Screening crystals of space group I4_1/a for a chosen value of band gap

The task is to find which of 12 crystals of space group I4_1/a has a band gap of 1.26 eV, within 0.20 eV. The band gap is calculated for one candidate at a time, with SCAN in VASP 6.6.1. The crystal structures had been relaxed beforehand with a different method, r2SCAN. The table below gives the mean atomic mass of each candidate, which is already known.

\begin{tabular}{lr}
\hline
candidate & mean atomic mass (u) \\
\hline
BaMoO4 & 49.55 \\
CaMoO4 & 33.34 \\
AuSn4 & 134.36 \\
ZnCu2O4 & 36.64 \\
AuSb4 & 136.80 \\
BaMoSe4 & 91.53 \\
ZrHfO4 & 55.62 \\
BaMoS4 & 60.25 \\
ZnAg2O4 & 49.30 \\
ZnAu2O4 & 74.76 \\
NaIO4 & 35.65 \\
AgReO4 & 59.68 \\
\hline
\end{tabular}

Earlier results for crystals of space group I4_1/a show that those with a higher mean atomic mass mostly have a smaller band gap, and we use this to guide the choice of the next candidate.

1. ZrHfO4 is calculated first, and its band gap is 4.81 eV.
2. The value is too high. A higher mean atomic mass should help, so we take AuSn4, whose mean atomic mass is 134.36 u, and obtain 0.00 eV.
3. As this falls short, the next choice is BaMoSe4, whose mean atomic mass of 91.53 u is lower, and its result is 0.79 eV.
4. The linear estimate from the last two results is a mean atomic mass of roughly 66.05 u. Among those left, BaMoS4, at 60.25 u, is nearest, and its calculation gives 1.30 eV.

We have therefore found the crystal in question and can stop here.